**Choosing the biaxial strain in its plane for a set minimum direct gap in WMo3Se7S (single layer)**

This search looks for the biaxial strain in its plane that gives WMo3Se7S (single layer) a minimum direct gap of 1.11 eV ± 0.02 eV. The runs are made with PBE+SOC in GPAW. Before these calculations, all crystal structures had been relaxed with r2SCAN. Results can be obtained at -2, -1, 0, +1 and +2 % only.

The search begins at +1 %, which gives 1.19 eV. The value is too high. A single run gives no direction, so the next try is at -1 %. The result is 1.37 eV. By a straight line through the last two results, the target lies at about +1.9 %. The nearest setting available is +2 %. There the result is 1.11 eV. This lies within the tolerance. The search ends after three runs.